G0W0@LDA calculations in ABINIT 10.8.3 are run on 9 crystals of space group P3m1, one at a time, until one shows a band gap of 2.05 eV within 0.20 eV. The crystal structures had been relaxed with r2SCAN before these calculations.

The mean atomic mass of each candidate is known in advance and given below.

| candidate | mean atomic mass (u) |
|---|---|
| SrAlGeH | 47 |
| YAlO3 | 33 |
| AlIn2AsP2 | 66 |
| InAlN2 | 42 |
| YScO3 | 36 |
| Al3InN4 | 31 |
| Al2InAs3 | 66 |
| GaAl3N4 | 26 |
| InAlSb2 | 96 |

Earlier results for crystals of space group P3m1 show that those with a higher mean atomic mass mostly have a smaller band gap. This guides the choice.

We begin with AlIn2AsP2. Its band gap comes out as 0.88 eV. The result lies below the target. A crystal with a lower mean atomic mass comes next, SrAlGeH (47 u), and gives 1.13 eV. This is too low, so the next candidate has a lower mean atomic mass: YScO3, at 36 u. It gives 5.70 eV. A straight line through the last two results puts the target at a mean atomic mass of about 45 u. Of the remaining candidates, InAlN2 comes nearest (42 u) and gives 2.01 eV. This crystal is the one that was looked for, so the search ends after four runs.